Problem: which of the 13 crystals that contain sulfur has an effective hole mass of 0.669 mₑ, to within 0.030 mₑ? The effective hole mass is calculated with LDA in CP2K 2026.2, one candidate at a time. The geometries used here come from relaxations with PBEsol.

The following table lists the band gap for each candidate, taken from earlier calculations.

| candidate | structure | band gap (eV) |
|---|---|---|
| Cd7Se2S5 | I-4m2 | 0.61 |
| Zn6Cd2TeSeS6 | Pm | 0.44 |
| Pb6Te2SeS3 | P3m1 | 0.67 |
| Na2In2SeS3 | Cm | 1.24 |
| Zn3SeS2 | P31m | 1.59 |
| ScCu3S3 | R-3 | 0.90 |
| Y4SO5 | P2_12_12 | 2.87 |
| Hg6Pb2Te6SeS | R3m | 0.31 |
| Mg6SeS5 | P3m1 | 2.38 |
| In4TeSeS2 | Pm | 0.39 |
| La2SO2 | P-3m1 | 2.79 |
| Ge3TeSeS | Cm | 0.30 |
| Y4S5O | P2_12_12 | 2.08 |

Earlier results for crystals that contain sulfur show that those with a larger band gap mostly have a larger effective hole mass. This guides the choice.

1. The calculation for Pb6Te2SeS3, taken first, gives 0.270 mₑ.
2. Too low. We therefore take Zn3SeS2, whose band gap is larger (1.59 eV), and obtain 0.334 mₑ.
3. Since the value falls short of the target, we choose a larger band gap: Mg6SeS5 (2.38 eV), which gives 0.652 mₑ.

We have found the crystal matching 0.669 mₑ, after three runs.